Using SevenNet-l3i5 in SevenNet, I searched for the share of Hf replaced by Zr that gives HfO2 (P4_2/nmc) a lattice parameter c of 5.294 Å, within 0.003 Å. Runs were possible only at 0, 25, 50, 75 and 100 %, so the answer is limited to these settings.

The first run, at 25 %, gives 5.258 Å. That is too low, and from one run I cannot tell which way to go, so I make a second run at 75 %. It gives 5.293 Å. This falls within the tolerance, so I ended the search.